The lattice parameter a of AlFeBi2O6 (C2/m) depends on the pressure. The setting at which it reaches 5.3849 Å, within 0.0100 Å, is located here by calculations with PBEsol in VASP. Only the settings 0, 2, 4 and 8 GPa are accessible to calculation.

The search begins at 4 GPa, where the value obtained is 5.4094 Å.

The next run uses 8 GPa and gives 5.3555 Å. This setting was chosen because the value so far was too high, and pressure usually shortens the lattice parameters.

Although the target of 5.3849 Å is enclosed by the results for 4 GPa and 8 GPa, two neighbouring settings, both miss the tolerance. The best available setting is therefore 4 GPa, with 5.4094 Å. By linear interpolation, the target would be reached at about 5.8 GPa.